The goal is a density of states near the Fermi level of 0.774 states/eV per atom, within 0.020 states/eV per atom. There are 8 crystals of space group C222 to choose from, and each is calculated with rSCAN in VASP only when needed. Before these calculations, the structures had been relaxed with another method, r2SCAN.

For every candidate, the mean atomic mass is already available:

| candidate | mean atomic mass (u) |
|---|---|
| NbAl6W2 | 69.2 |
| AuPdSn8 | 125.3 |
| In8AuSb | 123.7 |
| Ta2NbSi6 | 69.3 |
| Ti2NbAl6 | 38.9 |
| NbAl6Mo2 | 49.6 |
| Ta2NbAl6 | 68.5 |
| AuSn8Sb | 126.8 |

For crystals of space group C222, the mean atomic mass and the density of states near the Fermi level mostly move in opposite directions in earlier results, with a higher mean atomic mass going with a lower density of states near the Fermi level. The choice below follows this. We start with Ta2NbAl6. Its density of states near the Fermi level comes out as 0.644 states/eV per atom. That is too low, so the next candidate should have a lower mean atomic mass: NbAl6Mo2, with 49.6 u. It gives 0.779 states/eV per atom. Here the search ends, since this is the crystal we wanted.